### Screening crystals that contain germanium by net spin moment per atom

The runs below search 13 crystals that contain germanium for one with a net spin moment per atom of 1.321 μB, within 0.040 μB. Candidates are taken in turn, and each is calculated with WC in GPAW.

The table below shows the mean nearest-neighbour distance of every candidate, as known from earlier calculations.

```
candidate    structure  mean nearest-neighbour distance (Å)
Fe6SiGe2         P-62m                               2.3652
YCrGe3        P6_3/mmc                               2.5595
Fe6SiGeB           P-6                               2.2502
LaCrGe3       P6_3/mmc                               2.5971
CoGe         CsCl type                               2.5052
Fe4Co2SiGe       P-4m2                               2.4203
Fe3Ge       Cu3Au type                               2.5467
Fe6SiGeSn          P-6                               2.3891
MnCo2Ge        Heusler                               2.4584
Mn3Ge       Cu3Au type                               2.5520
Mn2AlCo4Ge      P4/mmm                               2.4476
Fe2CoGe          F-43m                               2.4500
Fe6Ge2B          P-62m                               2.2584
```

For crystals that contain germanium, earlier results show that the mean nearest-neighbour distance and the net spin moment per atom mostly move in opposite directions, with a larger mean nearest-neighbour distance usually meaning a smaller net spin moment per atom. This pattern guided which candidates were tried.

Calculating CoGe first yields a net spin moment per atom of 0.347 μB. That result is too low, so the next candidate is a crystal with a smaller mean nearest-neighbour distance: Fe6Ge2B, whose mean nearest-neighbour distance is 2.2584 Å. It gives 1.380 μB. The result is too high. A crystal with a larger mean nearest-neighbour distance is chosen next, namely Fe6SiGe2, with 2.3652 Å, and the calculation gives 1.337 μB. This crystal is therefore the one the search was looking for, found after three runs.